We look for the biaxial strain in the (0001) plane that gives CdO (wurtzite) a minimum optical phonon frequency of 58 cm⁻¹, to within 1 cm⁻¹. Each run is a PBEsol calculation in VASP. Each run must use one of the listed settings. These are -1, 0, +1 and +2 %.

At 0 %, the first run gives 55 cm⁻¹. Below target. To learn which way to move, a second run is made at +1 %. It gives 58 cm⁻¹. That is close enough to 58 cm⁻¹. The search stops after two runs.